Adjusting the pressure to obtain a given band gap in AlGa3B2N6 (Cm)

To find the pressure for which the band gap of AlGa3B2N6 (Cm) is 3.010 eV (within 0.008 eV), I ran a series of PBE calculations in GPAW 26.7.0. Prior to these calculations, the crystal structures were relaxed with PBEsol. Only 0, 4, 8 and 12 GPa can be used as settings.

At 0 GPa, the first calculation yields 2.946 eV.
The value from the first run, taken at an end of the range, was too low. The settings left to try all lie on the same side of it. Of these, 8 GPa is next, with a result of 3.068 eV.
A linear estimate from the last two points gives about 4.2 GPa, so I chose the nearest available setting, 4 GPa. This yields 3.013 eV.
This is within the tolerance of the target, so I stopped the search here.